## Finding the biaxial strain in the (0001) plane for a target volume per atom in Hf3P2S3 (P-62m)

The task is to find the biaxial strain in the (0001) plane that gives Hf3P2S3 (P-62m) a volume per atom of 19.27 Å³. The result may differ from the target by 0.02 Å³. Each run uses MACE-MPA-0 in MACE. The only settings that can be computed are -0.5, 0, +0.5 and +1 %.

We begin with a run at 0 %. This gives 18.95 Å³. The current value is too low. From physics, stretching a crystal usually gives it more volume. The search therefore moves to +0.5 %. This run gives 19.11 Å³. A straight line through the last two runs reaches the target at about +1.00 %. The nearest available setting is +1 %. It gives 19.26 Å³. The result falls inside the tolerance. The search is complete.